Using VASP with PBE+D3(BJ), we search for the biaxial strain in the (0001) plane at which VInP2I2 (P-6m2) reaches a volume per atom of 25.6 Å³, within 0.1 Å³. Calculations are available only at the following settings: -0.5, 0, +0.5 and +1 %.

We start at 0 % and obtain 25.1 Å³. The value so far is too low. Since stretching a crystal usually gives it more volume, the next setting should lie on the side this indicates, so we try +0.5 %. It gives 25.4 Å³. If we draw a straight line through the last two results, it meets the target near +0.83 %. We run at +1 %, the closest setting available, and obtain 25.6 Å³. This is within the tolerance of the target, so the search ends here.

The following table gathers every run from this section, in the order in which it was performed.

```
strain (%)  volume per atom (Å³)
0                           25.1
0.5                         25.4
1                           25.6
```